# Which of the crystals that contain oxygen reaches a given c-axis lattice thermal conductivity at 300 K

The question here is which of 13 crystals that contain oxygen reaches a c-axis lattice thermal conductivity at 300 K of 20.63 W/(m K), within 2.00 W/(m K). Candidates are calculated one after the other with PET-OMat-S+D3(BJ), using UPET.

The search uses the mean atomic mass of each candidate, already known and given in this table.

| candidate | structure | mean atomic mass (u) |
|---|---|---|
| CoAgO2 | P6_3/mmc | 50 |
| CaSb2O6 | P-31m | 42 |
| AlAgO2 | P6_3/mmc | 42 |
| La2SO2 | P-3m1 | 68 |
| HgO | P3_221 | 108 |
| Rb2HgO2 | I4/mmm | 81 |
| LaYO3 | P-6m2 | 55 |
| SiO2 | rutile | 20 |
| GeO2 | I4_1/amd | 35 |
| LaLuO3 | P-6m2 | 72 |
| HfGeO4 | I4_1/a | 53 |
| LiGeBO4 | I-4 | 22 |
| AlGaO3 | R3m | 29 |

Within crystals that contain oxygen, previous results show an opposite trend between the two properties: as the mean atomic mass increases, the c-axis lattice thermal conductivity at 300 K mostly decreases. The next candidate is chosen with this in mind. The search begins with AlGaO3, which gives 3.95 W/(m K). The last result is too low, so a crystal with a lower mean atomic mass is next: SiO2, whose mean atomic mass is 20 u. It gives 109.96 W/(m K). Drawing a straight line through the last two points gives a mean atomic mass of roughly 28 u for the target, and the nearest remaining candidate, LiGeBO4 (22 u), yields 20.96 W/(m K). This crystal meets the target of 20.63 W/(m K), which ends the search.